For Si6GeSn5 (P3m1), we search for the biaxial strain in the (0001) plane that gives a volume per atom of 26.534 Å³ within 0.090 Å³, calculating each setting with PBEsol in CP2K. Keep in mind that calculations are available only at -3, -2, -1 and 0 %, so the answer has to be one of these settings.

At 0 %, the first calculation yields 26.824 Å³. So far the result is too high. Recall that stretching a crystal usually gives it more volume. Following that, we try -2 % next and obtain 25.945 Å³.

From the last two runs, a linear estimate gives roughly -0.7 %. The closest available choice is -1 %, where we find 26.377 Å³. The search ends without a match. The neighbouring settings -1 % and 0 % give results on either side of 26.534 Å³, and both fall outside the tolerance. Of the two, -1 % comes closest, at 26.377 Å³. Interpolating linearly between them puts the target at about -0.6 %.